### Searching crystals that contain niobium for a target density of states near the Fermi level

Which of the 10 crystals that contain niobium has a density of states near the Fermi level of 0.34 states/eV per atom, within 0.02 states/eV per atom? To answer this, candidates were calculated one after another with PW91 in GPAW 26.7.0.

Prior calculations have established the mean nearest-neighbour distance of all the candidates, and we summarise them as follows.

| candidate | structure | mean nearest-neighbour distance (Å) |
|---|---|---|
| NbN | WC type | 2.2306 |
| NbSiC2 | P3m1 | 1.9726 |
| NbC | rock salt | 2.2395 |
| TaNbW2 | F-43m | 2.8025 |
| NbMnRu2 | Heusler | 2.6815 |
| TaNbGe2 | Pmm2 | 2.7313 |
| NbWMo | P3m1 | 2.7698 |
| HfNbCN | P3m1 | 2.2384 |
| TiNb2Si6 | C222 | 2.5813 |
| TaNbCo6 | P-6m2 | 2.4883 |

For crystals that contain niobium, previous calculations indicate that those with a larger mean nearest-neighbour distance mostly also have a higher density of states near the Fermi level, and the next candidate was chosen on this basis.

The search started with HfNbCN, yielding 0.18 states/eV per atom.

To raise the value, a candidate with a larger mean nearest-neighbour distance was selected. TaNbCo6, with 2.4883 Å, gave 0.98 states/eV per atom.

Joining the last two results by a straight line gives a mean nearest-neighbour distance of approximately 2.2884 Å for the target. The candidate nearest to this, NbC (2.2395 Å), returned 0.37 states/eV per atom.

The search was therefore concluded without a match. The results, taken together with the guiding rule, place the mean nearest-neighbour distance of the sought crystal between 2.2384 Å and 2.2395 Å, whereas no remaining candidate lies in that interval. Of the crystals examined, NbC came nearest, with 0.37 states/eV per atom.